Crystals of the NiAs type screened for a given maximum zone-centre phonon frequency without LO shift

Calculations with PBEsol in SIESTA were made, one candidate at a time, to find which of 11 crystals of the NiAs type had a maximum zone-centre phonon frequency without LO shift of 617.37 cm⁻¹ within 10.00 cm⁻¹. Earlier calculations had already given the volume per atom of every candidate. These values are listed below.

| candidate | volume per atom (Å³) |
|---|---|
| FeTe | 18.386 |
| RhB | 10.052 |
| AlCu | 15.262 |
| NiSe | 15.158 |
| PtSb | 20.929 |
| CoTe | 16.958 |
| TaP | 15.408 |
| PtSn | 20.329 |
| RhSn | 19.129 |
| TiSb | 21.658 |
| MnSb | 19.561 |

Among crystals of the NiAs type, earlier results had shown that the maximum zone-centre phonon frequency without LO shift was mostly lower where the volume per atom was larger. The candidates were picked with this in mind. For AlCu, the first candidate, the maximum zone-centre phonon frequency without LO shift came out as 309.69 cm⁻¹. The value was below the target. A smaller volume per atom was needed, and RhB, at 10.052 Å³, gave 612.07 cm⁻¹. The crystal sought had been found, after two runs.